Using LDA in VASP, candidates from 10 crystals that contain rubidium are calculated one after another to find a volume per atom of 24.71 Å³, within 1.00 Å³.

Already known for all candidates, the mean atomic mass is listed below.

| candidate | mean atomic mass (u) |
|---|---|
| RbLuS2 (R-3m) | 81 |
| RbSr3 (Fm-3m) | 87 |
| Rb2NbF6 (Fm-3m) | 42 |
| RbAg3 (Cu3Au type) | 102 |
| Rb3Ba (Fm-3m) | 98 |
| RbBr (CsCl type) | 83 |
| RbBr (NiAs type) | 83 |
| Rb3Cd (Fm-3m) | 92 |
| RbH (rock salt) | 43 |
| RbTeO3 (cubic perovskite) | 52 |

Among crystals that contain rubidium, a higher mean atomic mass has mostly gone with a larger volume per atom in earlier results. The choice of candidates follows this trend.

1. For Rb3Ba, the first candidate, the volume per atom comes out as 71.37 Å³.
2. The value lies above the target, so the search turns to a lower mean atomic mass and takes Rb2NbF6, at 42 u. This gives 16.13 Å³.
3. A straight line through the last two results puts the target at a mean atomic mass of about 51 u. Of those left, RbTeO3 comes nearest (52 u), and it gives 13.58 Å³.
4. The result for RbTeO3 moved away from the target, against the rule of thumb, so the mean atomic mass is not all that counts. The search continues. With the result too low, RbLuS2 is chosen for its higher mean atomic mass of 81 u. It yields 24.44 Å³.

Here the search stops, since this crystal meets the target within the tolerance.